The surface energy of InP (zinc blende) depends on the thickness of a film with (110) faces. We look for the thickness of a film with (110) faces at which it equals 0.588 J/m², within 0.001 J/m². All runs use PBE in Quantum ESPRESSO. The allowed settings are 4.2, 8.4, 12.6 and 16.9 Å, and no others.

We begin at 4.2 Å. The result is 0.468 J/m². A first result below the target at the outermost setting leaves only one direction open. The search therefore turns to 8.4 Å and finds 0.576 J/m². The last step went the right way, but not far enough. We continue to 12.6 Å. This gives 0.586 J/m². We keep going in the same direction, to 16.9 Å. The value there is 0.588 J/m². That is close enough to 0.588 J/m². No further run is needed.